Screening sulfur vacancies in crystals that contain sulfur for a target defect formation energy

The question was which of 10 sulfur vacancies in crystals that contain sulfur had a defect formation energy of 3.199 eV, within 0.070 eV. The defect formation energy was calculated for one candidate at a time with PBE+D3(BJ) in VASP 6.6.1.

Values of the maximum shift of a host atom for all candidates came from earlier calculations and are shown below.

```
candidate,crystal structure,defect,max. shift of a host atom (Å)
Ta2PdS6,C2/m,"S vacancy (site 1 of 3), cell of 26 atoms",0.264
TiSeS,P-3m1,"S vacancy, cell of 23 atoms",0.172
HfS2,CdI2 type,"S vacancy, cell of 26 atoms",0.310
Nb3WSeS7,P3m1,"S vacancy (site 6 of 7), cell of 35 atoms",0.081
WMo2S6,Cm,"S vacancy (site 5 of 6), cell of 26 atoms",0.071
NbS2,P6_3/mmc,"S vacancy, cell of 23 atoms",0.369
W2MoTeS5,Cm,"S vacancy (site 1 of 5), cell of 26 atoms",0.079
W3MoS8,Imm2,"S vacancy (site 4 of 4), cell of 23 atoms",0.041
ZrSn4S10,P-3m1,"S vacancy (site 3 of 5), cell of 44 atoms",0.662
TiS2,CdI2 type,"S vacancy, cell of 26 atoms",0.291
```

For sulfur vacancies in crystals that contain sulfur, a larger maximum shift of a host atom had mostly coincided with a lower defect formation energy in earlier results, so candidates were selected with this in mind. For the first candidate, the S vacancy in NbS2, the calculation gave a defect formation energy of 2.716 eV. The value fell short of the target, and the S vacancy in Ta2PdS6, whose maximum shift of a host atom of 0.264 Å was smaller, was calculated next. It gave 2.103 eV. Against the rule of thumb, the result for the S vacancy in Ta2PdS6 lay further from the target than before. The maximum shift of a host atom therefore did not account for everything, and the search proceeded. To bring the value up, the search moved to a smaller maximum shift of a host atom: the S vacancy in WMo2S6, with 0.071 Å, gave 3.244 eV. This crystal met the target within the tolerance, which concluded the search after three runs.